In this example we search for a value of the biaxial strain in the (0001) plane. At that value, the minimum direct gap of AlN (wurtzite) should be 5.56 eV, give or take 0.04 eV. We use LAK in VASP for every run. Only the following settings can be chosen for a run: -2, -1, 0, +1 and +2 %.

First we try +1 %. We obtain 5.14 eV. This value is too low. One run does not tell us which way to go. So we make a second run at +2 %, which gives 4.92 eV. A straight line through the two latest points crosses the target at roughly -0.9 %. So we go to -1 %, the nearest setting. This gives 5.58 eV. We have hit the target within the tolerance. The search is over.